How biaxial strain in the (001) plane controls the minimum direct gap of Si3GeO8 (C2)

The task: find the biaxial strain in the (001) plane at which the minimum direct gap of Si3GeO8 (C2) comes to 6.762 eV, within 0.004 eV. The runs use HSE06@PBE in GPAW. Before these calculations, the crystal structures had been relaxed with another method, PBEsol. We may pick from -1.6, -0.8, 0, +0.8 and +1.6 %. No other setting can be run.

Run one is at 0 %. It yields 6.738 eV. Below target. To learn which way to move, a second run is made at -1.6 %. It gives 6.774 eV.

A straight line through the last two runs reaches the target near -1.07 %. The closest available setting is -0.8 %. It gives 6.759 eV. That is close enough to 6.762 eV. The search stops after three runs.